Finding the share of S replaced by Se that gives CaS (rock salt) the wanted Debye temperature

At which share of S replaced by Se does CaS (rock salt) have a Debye temperature of 336.1 K? We accept a deviation of 6.0 K. The calculations use PBEsol in VASP. Only the settings 0, 25, 50, 75 and 100 % can be used for the runs.

The first run is at 75 %. It gives 358.4 K. This is too high. One run does not show which way to go. So we make a second run at 50 %. It gives 386.7 K. From the last two runs, a straight line points to about 95 %. We use 100 %, the nearest available setting. The result is 334.8 K. The result is within the tolerance. The search is done.